# Finding the biaxial strain in the (10-10) plane at which Si3Ge7 (R3m) reaches a given in-plane stress

At which biaxial strain in the (10-10) plane does the in-plane stress of Si3Ge7 (R3m) come to 1.101 GPa, to within 0.200 GPa? We answer this question with PET-OMat-S calculations in UPET 0.3.1. The search is restricted to the settings at which runs can be performed, namely -1.6, -0.8, +0.8 and +1.6 %.

We begin at +1.6 %, which yields 2.260 GPa.
Because more stretching needs more tensile stress, a result that is too high tells us on which side of the current setting to look. The next run uses -0.8 % and yields -1.238 GPa.
Drawing a straight line through the two most recent points, we expect the target at roughly +0.80 %. The closest setting we can use is +0.8 %. It gives 1.176 GPa.
This lies within the tolerance of the target, and the search ends here after three runs.